Using PBE in Quantum ESPRESSO, candidates from 11 crystals that contain indium are calculated one after another until one has a volume per atom of 17.275 Å³, within 0.600 Å³. The mean atomic mass of each candidate is already known:

```
candidate,mean atomic mass (u)
Cs2NaInCl6 (Fm-3m),61.63
Na3InO2 (Pmmm),35.96
AlInSbP (R3m),73.63
Sc2InN3 (P-3m1),41.13
In4Au (Ccce),131.25
Al5InAs3N3 (P3m1),43.04
In3Cu5O4 (C2/m),60.52
InTe (I4/mcm),121.21
GaInAs2 (P-4m2),83.60
Ga3InAs4 (P-43m),77.96
AlIn (P4/mmm),70.90
```

Earlier results for crystals that contain indium show that those with a higher mean atomic mass mostly have a larger volume per atom. This guides the choice here.

The first candidate is GaInAs2. Its volume per atom comes out at 26.585 Å³. That is too high, so a crystal with a lower mean atomic mass is next: Sc2InN3, at 41.13 u. It gives 11.976 Å³. A linear estimate gives a mean atomic mass of about 56.53 u. The closest remaining candidate is In3Cu5O4, at 60.52 u, with 17.544 Å³. That matches the target of 17.275 Å³, so this is the crystal sought. The search ends after three runs.